Searching crystals that contain niobium for a wanted band gap

Using the unnamed code with r2SCAN+D3(BJ), candidates from 10 crystals that contain niobium are calculated one by one until the band gap matches 3.20 eV within 0.20 eV. Before these calculations, the structures had been relaxed with another method, r2SCAN. For every candidate, the mean atomic mass is already available:

```
candidate,mean atomic mass (u)
NbVSiC (R3m),46.0
Nb2Cu3O8 (P-1),38.8
Nb3AlC2 (P6_3/mmc),55.0
Nb2Mo3 (C2/m),94.7
Ta2Nb3As5 (C2/m),101.5
NbGaO4 (C2/m),37.8
TaNbGa2O8 (Cm),45.1
TaNbBi2O8 (P2),68.3
Sc2NbSbO8 (Cm),36.0
LaNbSe4 (I4_1/a),91.3
```

Earlier results for crystals that contain niobium show that those with a higher mean atomic mass mostly have a smaller band gap, and this guides the choice. The search begins with TaNbGa2O8, whose band gap is 4.16 eV. With the value above the target, Nb3AlC2 is chosen for its higher mean atomic mass of 55.0 u. It yields 0.00 eV. Next, a linear estimate from the last two results gives a mean atomic mass of about 47.4 u, so NbVSiC (46.0 u) is calculated. It gives 0.00 eV. After three runs, the search stops without a match. The results so far and the rule behind the search say that the wanted crystal should have a mean atomic mass between 45.1 u and 46.0 u. None of the untried candidates falls in that range. The closest result was that of TaNbGa2O8, with 4.16 eV.